This search covers 10 crystals of space group P4/mmm that contain molybdenum. The aim is a density of 13.7 g/cm³, with a tolerance of 0.3 g/cm³, and the density is computed with PBEsol in VASP 6.6.1 for one candidate at a time.

For each candidate we already know the mean atomic mass, as shown below.

| candidate | mean atomic mass (u) |
|---|---|
| Re3MoO12 | 52.9 |
| WMoSi4 | 65.4 |
| ZrMoCN | 53.3 |
| Ti2CrAl12Mo | 35.5 |
| SrMoSO2 | 49.5 |
| Ru2WMo | 120.5 |
| MnFeMo2 | 75.7 |
| AgMo3 | 98.9 |
| HfMoN2 | 75.6 |
| NiMoSi2 | 52.7 |

A useful guide comes from earlier results for crystals of space group P4/mmm that contain molybdenum: where the mean atomic mass is higher, the density is mostly higher as well.

The search begins with Ti2CrAl12Mo, with a density of 3.9 g/cm³. Too low. We therefore moved to a higher mean atomic mass and took Ru2WMo, with 120.5 u. It yields 13.8 g/cm³. This crystal meets the target within the tolerance, so no further candidates were needed after two runs.